For 10 crystals that contain yttrium, SevenNet-0 calculations in SevenNet 0.13.0 determine the transverse speed of sound one crystal at a time until one matches 3.4 km/s within 0.1 km/s. The mean atomic mass is available in advance for every candidate and appears in the table below.

```
candidate  structure  mean atomic mass (u)
YIr        CsCl type                140.56
YAlO3            R-3                 32.78
LaYAl2O6       P-3m1                 37.78
Y2SiGeO7          Cm                 35.50
Y6ScInN8        C2/m                 50.33
Na3Y3Se5S         Cm                 63.55
La2YAlO6        P2_1                 48.97
Y4ZrHfO10       Amm2                 49.08
YNbO4           P2_1                 40.97
Y2S3           P-3m1                 54.80
```

Earlier results for crystals that contain yttrium show that those with a higher mean atomic mass mostly have a lower transverse speed of sound. This guides the choice among the candidates.

First, we calculate La2YAlO6 and obtain 3.0 km/s. To raise the value, the next candidate is YAlO3, with a lower mean atomic mass of 32.78 u. It gives 3.7 km/s. A straight line through the last two results puts the target at a mean atomic mass of about 39.72 u. Among the remaining candidates, YNbO4 comes nearest (40.97 u), and it gives 3.4 km/s. This crystal meets the target, and the search ends.